**Screening crystals that contain arsenic for a given minimum direct gap**

Using VASP 6.6.1 with SCAN, we calculate the minimum direct gap of one candidate at a time until one of the 9 crystals that contain arsenic comes within 0.05 eV of 2.61 eV. Before these calculations, the structures had been relaxed with PBE, which is not the method used for the values here.

The table below lists the mean atomic mass of each candidate, which is already known.

```
candidate,mean atomic mass (u)
Al2GaAs2P (Imm2),50.75
AlGaSbAs (P3m1),73.35
Al2BAs3 (P3m1),48.26
Al4SbAsP2 (Pmm2),45.82
Al4SbAs3 (P-43m),56.81
Al2AsP (R3m),39.96
Al2SbAs (R3m),62.66
Au2BiAsO8 (C2),67.15
AlInAsP (P3m1),61.92
```

The search is guided by a trend seen in earlier results for crystals that contain arsenic, where a higher mean atomic mass mostly goes with a smaller minimum direct gap. We begin with Al2SbAs, which gives 0.68 eV. Too low. We therefore choose Al2AsP, with a lower mean atomic mass of 39.96 u, and obtain 2.59 eV. This crystal meets the target of 2.61 eV within the tolerance, so it is the one we were looking for. The search took two runs.